We want the biaxial strain in the (001) plane at which ZnO (rock salt) has a volume per atom of 9.681 Å³, give or take 0.008 Å³. I used PBEsol in VASP to find it. I can only run it at -1, -0.5, 0, +0.5 and +1 %.

The first run, at -0.5 %, gives 9.721 Å³.

The current value is too high. The relevant fact here is that stretching a crystal usually gives it more volume. Following it, the next setting is -1 %. That run gives 9.683 Å³. This is close enough to 9.681 Å³. The search ends after two runs.